The goal is an elastic constant C44 of 33.26 GPa, with a tolerance of 1.00 GPa. We go through 10 crystals of space group P-43m that contain arsenic one at a time and calculate the elastic constant C44 with r2SCAN in VASP 6.6.1.

For each candidate, earlier calculations supply the formation energy, shown in the table that follows.

```
candidate  formation energy (eV/atom)
GaAl3As4                       −0.587
Ga4SbAs3                       −0.371
In4Sb3As                       −0.264
Al4AsP3                        −0.714
In4SbAs3                       −0.336
Ga4As3P                        −0.469
Cu3AsSe4                       −0.194
In4AsP3                        −0.372
Al4SbAs3                       −0.506
Si3As4                         −0.053
```

The search draws on earlier results for crystals of space group P-43m that contain arsenic, which show that a higher formation energy mostly comes with a lower elastic constant C44.

First, we calculate Al4AsP3 and obtain 65.24 GPa. Since the value is too high, the next choice is In4Sb3As, with a higher formation energy of −0.264 eV/atom. The calculation returns 29.39 GPa. A straight line through the last two results puts the target at a formation energy of about −0.313 eV/atom. Of the remaining candidates, In4SbAs3 comes nearest (−0.336 eV/atom) and gives 33.79 GPa. With this result, the crystal matches the target, and the search finishes.